### Target density of states near the Fermi level in films that contain scandium

Which of 9 films that contain scandium has a density of states near the Fermi level of 0.377 states/eV per atom, within 0.030 states/eV per atom? We calculate the density of states near the Fermi level for one candidate at a time with PBEsol in GPAW.

For each candidate, the mean nearest-neighbour distance is known from earlier calculations. The table shows these values.

<table>
<tr><th>candidate</th><th>crystal structure</th><th>film</th><th>mean nearest-neighbour distance (Å)</th></tr>
<tr><td>LiSc(110)</td><td>P4/mmm</td><td>12.5 Å</td><td>2.9376</td></tr>
<tr><td>Sc5In5P4N6(11-20)</td><td>–</td><td>8 Å, P at the surface</td><td>2.2551</td></tr>
<tr><td>ScTaC2(11-20)</td><td>R-3m</td><td>9.5 Å</td><td>2.1319</td></tr>
<tr><td>ScS(001)</td><td>–</td><td>8 Å, Sc at the surface</td><td>2.4910</td></tr>
<tr><td>ScNbGa2(110)</td><td>P4/mmm</td><td>4.1 Å</td><td>2.7897</td></tr>
<tr><td>ScCu(010)</td><td>Cmcm</td><td>9.9 Å</td><td>2.6431</td></tr>
<tr><td>ScB2(11-20)</td><td>P6/mmm</td><td>10.9 Å</td><td>1.9780</td></tr>
<tr><td>ScSi(100)</td><td>Cmcm</td><td>7.9 Å</td><td>2.5571</td></tr>
<tr><td>ScAg(110)</td><td>CsCl type</td><td>7.2 Å</td><td>2.8549</td></tr>
</table>

For films that contain scandium, earlier results link the two properties. Those with a larger mean nearest-neighbour distance mostly have a higher density of states near the Fermi level. The next candidate is chosen on this basis. First candidate: LiSc(110). Result: 1.440 states/eV per atom. Too high. We pick a candidate with a smaller mean nearest-neighbour distance, ScTaC2(11-20) (2.1319 Å). The result is 0.287 states/eV per atom. The last two results give a linear estimate: a mean nearest-neighbour distance of about 2.1948 Å. Of the candidates left, Sc5In5P4N6(11-20) is closest, at 2.2551 Å. It gives 0.350 states/eV per atom. This crystal is the match. The search took three runs.